We search 10 crystals of space group P-3m1 for an elastic constant C33 of 274.3 GPa, within 10.0 GPa, calculating one candidate after another with SevenNet-0 in SevenNet.

Earlier calculations give the mean nearest-neighbour distance of each candidate. The table below lists them.

```
candidate	mean nearest-neighbour distance (Å)
ZnPb2Te3	3.10
Hf2MoN3	2.21
TaNbP2	2.53
PdPtTe2	2.81
Cs2LiFeF6	2.23
TaMoN2	2.21
MnFe2Ni9	2.50
Ce2YO3	2.45
KLiNb2Se4	2.72
Al2Cu9Ru	2.50
```

We can use what is known for crystals of space group P-3m1. In earlier results, those with a larger mean nearest-neighbour distance mostly had a lower elastic constant C33, so that is how we pick.

Starting with TaNbP2, we get 246.8 GPa. Too low. We move to a smaller mean nearest-neighbour distance and take MnFe2Ni9, with 2.50 Å, which gives 277.7 GPa. That matches the target 274.3 GPa within the tolerance, so this is the crystal we wanted.